### Finding the biaxial strain in the (001) plane at which MgAlGaO4 (Imma) reaches the wanted density

This report tracks a search for the biaxial strain in the (001) plane that brings the density of MgAlGaO4 (Imma) to 4.20 g/cm³ within 0.01 g/cm³, using PBE in VASP. Runs are possible only at -2, -1, 0, +1 and +2 %.

At +1 %, the first run gives 4.24 g/cm³. The value so far is too high. Since stretching a crystal usually lowers its density, the next run used +2 %, which gave 4.21 g/cm³. This is close enough to the target, and the search ends after two runs.